Calculations with SevenNet-l3i5 in SevenNet 0.13.0 are used to determine the biaxial strain in the (001) plane at which AlFe3Ni3Sb (Amm2) reaches a density of 8.012 g/cm³, allowing a deviation of 0.010 g/cm³. Calculations are available only at -1.5, -0.75, 0, +0.75 and +1.5 %, so the answer can be given only in terms of these settings.

Starting at -0.75 %, the first run returns 8.187 g/cm³. It is established that stretching a crystal usually lowers its density. As the value found up to this point is too high, the search continued at 0 %, where the calculation gave 8.132 g/cm³. From a straight line through the last two results, the target should be reached at about +1.64 %, and the run at the nearest available setting, +1.5 %, yields 8.018 g/cm³. This lies within the tolerance of the target, and the search therefore ends here.